The aim was to find the shear strain between [0001] and [11-20] at which the minimum direct gap of MgSe (wurtzite) reached 4.92 eV, within 0.01 eV. This was done with GLLB-SC calculations in GPAW 26.7.0. Before these calculations, the structures had been relaxed using PBEsol. Only the settings 0, +1.8, +3.6 and +5.4 % were available for the runs.

Starting at +1.8 %, the first result was 4.98 eV. The value was too high. Since one run alone did not show which way to go, a second run followed at +5.4 %, giving 4.86 eV.

Drawing a straight line through the last two results placed the target near +3.6 %. The closest setting available was +3.6 %, and it gave 4.92 eV. That value was close enough to 4.92 eV, and no further runs were made. In total the search took three runs.